Ge3N4 (P6_3/m): minimum direct gap against biaxial strain in the (0001) plane

Aim: find the biaxial strain in the (0001) plane at which Ge3N4 (P6_3/m) has a minimum direct gap of 1.715 eV, within 0.040 eV, using PBE in GPAW 26.7.0. Structures come from an earlier relaxation with PBEsol. The only available settings are 0, +1, +2 and +3 %.

Starting at +3 % gives 1.424 eV.

The opening run took the outermost setting and fell short of the target. This leaves a single direction open. Moving to +2 % gives 1.698 eV. The result is within tolerance, which ends the search after two runs.